Here we search for one setting. What biaxial strain in the (001) plane brings the density of TaNb3VN5 (Cm) to 8.98 g/cm³? We accept any result within 0.03 g/cm³. The runs use VASP with r2SCAN. Keep in mind that we cannot pick any setting we like. Runs exist for -2, -1, 0, +1 and +2 % and nothing else.

We start at 0 %. The result is 9.24 g/cm³.

We are too high at the moment. Recall that stretching a crystal usually lowers its density. This points us to +2 %, which gives 8.98 g/cm³. The result lies within the tolerance. The search is over after two runs.